Zn3P2 (P4_2/nmc): setting the in-plane stress by biaxial strain in the (100) plane

Target: an in-plane stress of -1.7 GPa for Zn3P2 (P4_2/nmc), within 0.3 GPa. The setting varied is biaxial strain in the (100) plane, and each run uses PBEsol in VASP. Calculations are restricted to -2, -1, +1 and +2 %, with no values in between.

The search starts at -2 %, which gives -3.5 GPa. Because more stretching needs more tensile stress, a value that is too low points towards -1 %. That setting yields -1.6 GPa. That meets the target of -1.7 GPa within the tolerance, and the search stops after two runs.